The biaxial strain in the (001) plane at which InBN2 (P-4m2) reaches a given density

The runs below search for the biaxial strain in the (001) plane that gives InBN2 (P-4m2) a density of 6.39 g/cm³, allowing 0.01 g/cm³ either way. They were done with PBEsol in VASP 6.6.1. Within this data set, results can only be looked up at -1, -0.5, 0, +0.5 and +1 %.

The first run, at +1 %, gives 6.36 g/cm³.

The value so far is too low. Since stretching a crystal usually lowers its density, the next run uses +0.5 %, which gives 6.39 g/cm³. Since this falls within the tolerance, the search is complete.